The bulk modulus of crystals of three elements and the search for a target value

Among 8 crystals of three elements, the one with a bulk modulus of 108 GPa, within 9 GPa, is sought. The bulk modulus is calculated for one candidate at a time, with PET-OMat-S in UPET. The volume per atom of each candidate is known from earlier calculations. The values are listed below.

```json
[
  {"candidate": "K3Co2Cl7", "structure": "I4/mmm", "volume per atom (Å³)": 25.558},
  {"candidate": "Nb2CrMo3", "structure": "R-3m", "volume per atom (Å³)": 16.461},
  {"candidate": "Ta3Te5Se", "structure": "Cm", "volume per atom (Å³)": 25.597},
  {"candidate": "TiAl5Co", "structure": "P4/mmm", "volume per atom (Å³)": 15.382},
  {"candidate": "Al8Sn3C3", "structure": "C2/m", "volume per atom (Å³)": 17.977},
  {"candidate": "TaW2N3", "structure": "I4/mmm", "volume per atom (Å³)": 10.915},
  {"candidate": "SrCaTe2", "structure": "P4/mmm", "volume per atom (Å³)": 35.511},
  {"candidate": "Ti2AlN3", "structure": "P-3m1", "volume per atom (Å³)": 9.266}
]
```

Among crystals of three elements, a larger volume per atom has mostly been found together with a lower bulk modulus. The choice of candidates is guided by this. The first choice is Al8Sn3C3, with a result of 70 GPa. This is too low. So a crystal with a smaller volume per atom is taken next: TiAl5Co, with 15.382 Å³. It gives 107 GPa. This crystal is accordingly the one looked for, and no further crystals are examined.